The aim was to find which of 10 crystals of space group F-43m had a minimum direct gap of 1.3 eV, within 0.1 eV. The minimum direct gap was calculated with PBE in ABINIT 10.8.3, one candidate at a time. The candidates and their known values of mean atomic mass were as follows.

| candidate | mean atomic mass (u) |
|---|---|
| MgZnIn4O8 | 48 |
| KBH4 | 9 |
| TiSiO4 | 23 |
| BaSrHfSnO6 | 62 |
| Mg4SiSnO8 | 27 |
| Hf5SnN8 | 80 |
| Al4CdSnO8 | 33 |
| Ga8AsP7 | 53 |
| MgZnGa4O8 | 35 |
| CsKSnCl6 | 56 |

In earlier results for crystals of space group F-43m, those with a higher mean atomic mass had mostly shown a smaller minimum direct gap. The candidates were selected on this basis.

The first candidate, Mg4SiSnO8, gave a minimum direct gap of 3.1 eV. The result exceeded the target, and MgZnIn4O8, whose mean atomic mass was 48 u, was chosen for its higher mean atomic mass. It gave 1.5 eV. A linear estimate from the last two results placed the target near a mean atomic mass of 51 u. The closest remaining candidate was Ga8AsP7, at 53 u, which gave 1.3 eV. This was the crystal that had been looked for, and the search ended.